The question for this entry: at which strain along [010] under uniaxial stress does the transverse strain of Si2Ge (Cm) reach −0.44 %, within 0.04 %? We answer it with PBEsol calculations in the unnamed plane-wave code. Calculations can be done at -2, -1, +1 and +2 %, and at no other setting.

We start at +1 % and get −0.21 %. The current result is too high. It helps to recall that a crystal that is stretched in one direction usually shrinks across it. Following that, we moved to +2 %, with a result of −0.43 %. This is within the tolerance, and the search is complete after two runs.